Locating the share of Te replaced by Sb at which Zn3HgTe4 (Amm2) reaches a set lattice parameter a

Target: a lattice parameter a of 4.3779 Å for Zn3HgTe4 (Amm2), give or take 0.0030 Å. The setting to find is the share of Te replaced by Sb. Calculations are done with PET-OMat-S+D3(BJ) in UPET 0.3.1. The available settings are 0, 6.25, 12.5 and 25 %. There are no runs at any other setting.

The first run is at 6.25 % and gives 4.3728 Å.

That is too low, and one run does not tell us which way to go. So a second run at 25 %: it gives 4.2426 Å.

The step went the wrong way, so we switch sides to 0 %. It gives 4.3792 Å.

That is within the tolerance, so the search stops here.

Interpolated between the runs, the setting for exactly 4.3779 Å is about 1.27 %.

Written out in one place, the runs above in the order they were made:

| share replaced (%) | a (Å) |
|---|---|
| 6.25 | 4.3728 |
| 25 | 4.2426 |
| 0 | 4.3792 |